Here the question was which of 10 crystals of three elements reaches a band gap of 0.4 eV, to within 0.1 eV. The candidates were done one after another with revPBE+D3 in SIESTA 5.4.2.

The mean atomic mass of every candidate was known beforehand. Here it is:

| candidate | mean atomic mass (u) |
|---|---|
| ZnCdO2 (P3m1) | 52.45 |
| AlGa3O6 (Cm) | 33.21 |
| Hg3SeS2 (Imm2) | 124.14 |
| ZnHgSe2 (P-4m2) | 105.98 |
| GaAlN2 (R-3m) | 31.18 |
| MgSiN2 (I-42d) | 20.10 |
| Ga2TeSe (R3m) | 86.50 |
| Zn3CdTe4 (Pm) | 102.37 |
| InCuSe2 (I-42d) | 84.08 |
| Al5BiP4 (I-4) | 46.78 |

Earlier results for crystals of three elements show that those with a higher mean atomic mass mostly have a smaller band gap. That gives a sensible way to choose which candidate to try.

1. Starting with Zn3CdTe4, the calculated band gap is 1.2 eV.
2. Too high, so the next choice is a crystal whose mean atomic mass is higher. That is Hg3SeS2, at 124.14 u, and it comes out at 0.0 eV.
3. Drawing a straight line through the last two points, the target should lie near a mean atomic mass of 116.88 u. The closest remaining candidate is ZnHgSe2 at 105.98 u, which gives 0.3 eV.

This is close enough to the target of 0.4 eV, so the search ends here, after three runs.